This section describes a search among 10 crystals of four elements for an elastic constant C11 of 669 GPa, within a tolerance of 20 GPa. Each candidate was calculated in turn with PBEsol as implemented in the unnamed code.

From earlier calculations, the volume per atom of each candidate is known. We list these values here.

| candidate | structure | volume per atom (Å³) |
|---|---|---|
| NaZr2BiO6 | R3 | 13.5 |
| NbVBC | R3m | 10.3 |
| TiTaRuW | F-43m | 15.3 |
| TiNbCN | I4_1md | 10.2 |
| Mg2Cd2HgTe5 | R3m | 33.9 |
| RbKNb2O6 | P4/mmm | 12.9 |
| TiGaAgRu | I-4m2 | 14.8 |
| TaNbSi2C4 | P3m1 | 12.1 |
| ZnPbSeS | P4/mmm | 22.7 |
| InCuAuSb | P3m1 | 20.3 |

The choice is guided by earlier results for crystals of four elements: those with a larger volume per atom mostly have a lower elastic constant C11.

The search begins with ZnPbSeS. Its elastic constant C11 is 92 GPa. Since the result is too low, we moved to a smaller volume per atom and calculated TiNbCN (10.2 Å³), obtaining 678 GPa. This crystal satisfies the target of 669 GPa, which ends the search.